# Which pressure gives the target minimum direct gap for ZnS (P6_3mc)

Using the unnamed code with PBEsol, I looked for the pressure at which the minimum direct gap of ZnS (P6_3mc) came to 2.33 eV, allowing a deviation of 0.01 eV. The set of settings open to calculation was 0, 1.5, 3 and 4.5 GPa, and nothing else.

The first run, at 0 GPa, gave 2.11 eV. The result from the first run, made at an end setting, was too low. Because no setting existed past that end, the search could only continue in one direction, and 1.5 GPa gave 2.19 eV. The last two runs, joined by a straight line, pointed to about 4.1 GPa. The closest setting I could use was 4.5 GPa, and it gave 2.33 eV. Since that was close enough to 2.33 eV, no further runs were needed.